This section searches 15 crystals of four elements for one with a density of 3.435 g/cm³, to within 0.090 g/cm³. Candidates are calculated one at a time with PBE+D3 in VASP. For all candidates the mean atomic mass is available in advance, as shown below.

| candidate | mean atomic mass (u) |
|---|---|
| Al3Ga2InN6 (P31m) | 34.94 |
| ZnBe3SeS3 (R3m) | 33.45 |
| BaBiS2F (P4/nmm) | 85.89 |
| Cs2Sn2Br3Cl3 (Pmmm) | 84.93 |
| Cd3Br2Cl2F2 (Fmmm) | 67.33 |
| SrLaGaO4 (I4mm) | 51.46 |
| Al3Ga2InP6 (P31m) | 43.42 |
| AlIn7As6P2 (Pm) | 83.89 |
| AlIn2SbP2 (Imm2) | 73.39 |
| Rb2Pb2H5Br (P4/mmm) | 67.03 |
| CaBe2AsP (C2/m) | 32.80 |
| Ga4TeSeS2 (P3m1) | 68.70 |
| Al3Ga2InAs6 (P31m) | 65.40 |
| CdSnAsP (I2_12_12_1) | 84.25 |
| Rb2Sn2H5Br (P4/mmm) | 49.33 |

Earlier results for crystals of four elements indicate that a higher mean atomic mass mostly goes together with a higher density. The choice of candidates was based on this.

For AlIn7As6P2, the first candidate, the density is 5.096 g/cm³. With the result too high, Rb2Sn2H5Br is chosen next for its lower mean atomic mass of 49.33 u. It gives 3.717 g/cm³. A straight line through the last two results puts the target at a mean atomic mass of about 42.26 u. Of the remaining candidates, Al3Ga2InP6 comes nearest, with 43.42 u, and it gives 3.386 g/cm³. The search is complete with Al3Ga2InP6, which reaches 3.386 g/cm³ and so meets the target of 3.435 g/cm³ after three runs.